**Screening crystals that contain indium by volume per atom**

Using MACE-MPA-0+D3(BJ) in MACE, we calculate the volume per atom of 12 crystals that contain indium one after another until one reaches 13.260 Å³ within 0.800 Å³. The following table gives the mean atomic mass of each candidate, available before the search.

```
candidate          mean atomic mass (u)
Y2Sc2InN5 (I4mm)                   45.3
Sc3In2N5 (I4/mmm)                  43.5
Ga3In5Te8 (P3m1)                  112.8
AlIn2AsP2 (P3m1)                   65.6
Al2In3P5 (I-4m2)                   55.3
AlGa2In3Sb6 (Cm)                  103.5
ScZnInO4 (R3m)                     41.3
InO (I4/mmm)                       65.4
In2SeS (P-6m2)                     85.2
In5SbAs4 (I-4m2)                   99.6
AlInP2 (P3m1)                      50.9
AlIn5P2N4 (Cm)                     59.9
```

Earlier results for crystals that contain indium show that those with a higher mean atomic mass mostly have a larger volume per atom, and this trend guides the choice among the candidates. For In5SbAs4, the first candidate, we obtain a volume per atom of 29.906 Å³. This is too high, so we turn to a crystal with a lower mean atomic mass: Sc3In2N5, with 43.5 u, gives 11.798 Å³. The last two results place the target at a mean atomic mass of about 48.0 u on a straight line. Nearest among the remaining crystals is Y2Sc2InN5 (45.3 u), which gave 12.916 Å³. This crystal meets the requirement, and no further candidates need checking.